On the pressure at which AuSn (NiAs type) attains a set lattice parameter a

For AuSn (NiAs type), the pressure is varied until the lattice parameter a equals 4.3295 Å within 0.0030 Å. All runs use PBEsol in Quantum ESPRESSO 7.5. Only the settings 0, 1, 2 and 4 GPa can be used for runs.

The search begins at 1 GPa, which gives 4.3143 Å.

The value so far is too low. Since pressure usually shortens the lattice parameters, 0 GPa was run next. It gave 4.3312 Å.

This is within the tolerance of the target, and the search ends.